The question: which of 13 crystals of space group Immm has a formation energy of 0.23 eV/atom, within 0.04 eV/atom? We calculate the formation energy with PBE in VASP, one candidate at a time. The table below gives the mean atomic mass of each candidate, which is known beforehand.

```
candidate    mean atomic mass (u)
ErAl6Co6                       53
Sc5Ni4Si2P4                    43
SmFe10Re2                      83
Lu6GaNi2                      137
Sc4InN5                        36
HgPb2S3                       119
Li2PdS2                        37
Hf3Co4Pb4                     145
DyFe10Si2                      60
Sm6V2Ga                       119
Nb2VC3                         45
ErGa6Co6                       72
Ge2SnS3                        60
```

For crystals of space group Immm, earlier results suggest a simple rule: a higher mean atomic mass mostly means a higher formation energy. We follow it here.

1. Starting with Sc4InN5, we get −1.44 eV/atom.
2. Below the target, so we choose Hf3Co4Pb4, whose mean atomic mass of 145 u is higher, and obtain 0.21 eV/atom.

That is within the tolerance, so the search is over.